Here the candidates are 10 crystals of three elements, and the target is a band gap of 8.1 eV within 0.1 eV. We compute it with GLLB-SC in GPAW for one crystal at a time. Before the calculations, all structures were relaxed with a different method, PBEsol. Below is the mean atomic mass of each candidate, known before the search starts.

| candidate | structure | mean atomic mass (u) |
|---|---|---|
| GaAlN2 | Pm | 31.2 |
| SiSnSe4 | C2 | 77.1 |
| AlCuO2 | P6_3/mmc | 30.6 |
| Pb2SeS | C2/m | 131.4 |
| BaCd2As2 | P-3m1 | 102.4 |
| PbZrO3 | Cmcm | 69.3 |
| NaNbO2 | P6_3/mmc | 37.0 |
| CaMgO2 | R-3m | 24.1 |
| MgZn3O4 | P3m1 | 35.6 |
| Sr2PCl | R-3m | 60.4 |

Among crystals of three elements, a higher mean atomic mass has so far mostly gone with a smaller band gap. This guides the choice of the next candidate.

1. Our first candidate, Pb2SeS, gives 0.8 eV.
2. As the value falls short of the target, the next candidate is chosen with a lower mean atomic mass. This is AlCuO2 (30.6 u), which yields 3.4 eV.
3. With the value too low, the next choice is CaMgO2, which has a lower mean atomic mass of 24.1 u and gives 8.0 eV.

This is the crystal that meets the target of 8.1 eV, so the search is complete.